This search covers 11 crystals of space group C2/m. The aim is a minimum direct gap of 0.75 eV, within 0.10 eV, calculated with PBEsol in VASP, one crystal after another.

Below, the table gives each candidate with its formation energy from earlier calculations.

<table>
<tr><th>candidate</th><th>formation energy (eV/atom)</th></tr>
<tr><td>NaTi2BiO6</td><td>−2.476</td></tr>
<tr><td>Zr3HfO8</td><td>−3.528</td></tr>
<tr><td>CaMgC2N4</td><td>−0.806</td></tr>
<tr><td>Mg4ZrGeO8</td><td>−2.712</td></tr>
<tr><td>Si3Ge</td><td>0.007</td></tr>
<tr><td>Zn2GeSnO6</td><td>−1.622</td></tr>
<tr><td>YCu3Bi2O6</td><td>−1.410</td></tr>
<tr><td>Mg4ZrSiO8</td><td>−2.891</td></tr>
<tr><td>NaSc2AgO4</td><td>−2.577</td></tr>
<tr><td>YSc3In2N6</td><td>−1.241</td></tr>
<tr><td>HfSi3O8</td><td>−2.902</td></tr>
</table>

For crystals of space group C2/m, earlier results link a higher formation energy to a smaller minimum direct gap in most cases. That guides which candidate comes next.

The calculation for NaSc2AgO4, our first pick, gives 2.83 eV. The result lies above the target. Next is CaMgC2N4, whose formation energy is higher (−0.806 eV/atom), and it yields 4.19 eV. The result for CaMgC2N4 moves away from the target, against the rule of thumb. So the formation energy is not all that counts, and we continue. We need a lower value and turn to Si3Ge, with a higher formation energy of 0.007 eV/atom. It returns 0.80 eV. The result meets the target of 0.75 eV, so this crystal is the answer.